Which of 11 crystals that contain arsenic has an elastic constant C44 of 96.45 GPa, within 2.00 GPa? The elastic constant C44 is calculated with PET-OMat-S in UPET 0.3.1, one candidate at a time. For each candidate, the volume per atom is already known from earlier calculations and is given below.

```
candidate,structure,volume per atom (Å³)
K4CuAs2,R-3m,36.341
LaAl2As2,P-3m1,22.890
AlIn6As3P4,R3m,26.895
In7AsP6,R3m,26.886
Sr2AgAuAs2,P-6m2,25.527
Y3ZnTlAs4,P-43m,32.988
GaTlAsP,P3m1,26.146
GaB3As2N2,R3m,11.488
BeGeAs2,I-42d,20.322
La4TiAs4C,P-6m2,32.379
Na3Ag3As2,R-3m,23.910
```

Since earlier results for crystals that contain arsenic show that those with a larger volume per atom mostly have a lower elastic constant C44, the volume per atom of each candidate offered a guide to where its elastic constant C44 would lie.

Sr2AgAuAs2 is calculated first. Its elastic constant C44 is 23.96 GPa. This is too low, so a crystal with a smaller volume per atom is next: BeGeAs2, whose volume per atom is 20.322 Å³. It gives 58.68 GPa. The result lies below the target. The next candidate therefore has a smaller volume per atom: GaB3As2N2, at 11.488 Å³, which gives 95.49 GPa. This crystal is the one that was looked for, and the search ends after three runs.